Mean nearest-neighbour distance of Li2MoGeO6 (R-3) tuned by pressure

Aim of this series: the pressure giving Li2MoGeO6 (R-3) a mean nearest-neighbour distance of 1.884 Å within 0.001 Å, found from runs with r2SCAN in VASP 6.6.1. We could run the calculations at 0, 2, 4, 6 and 8 GPa, and at no other settings.

Started at 0 GPa. Result: 1.904 Å.

So far the result was too high. It is known that pressure usually brings the atoms closer together. On that basis 2 GPa was chosen next. It gave 1.897 Å.

Fitting a straight line to the last two runs gave about 5.7 GPa. The closest setting on hand, 6 GPa, was run next and gave 1.884 Å.

That met the target within the tolerance. The search was closed after three runs.